The question addressed here was at which biaxial strain in the (001) plane the volume per atom of BaTiO3 (cubic perovskite) would equal 13.11 Å³ to within 0.02 Å³. It was answered with rigid-ion Morse calculations in LAMMPS. The grid of settings comprised -1.2, 0, +1.2 and +2.4 % only.

The initial setting was 0 %, giving 12.82 Å³.
The run so far had given a value that was too low. The next setting, +2.4 %, was taken on the side indicated because stretching a crystal usually gives it more volume. It yielded 13.11 Å³.
This was within the tolerance, and the search ended.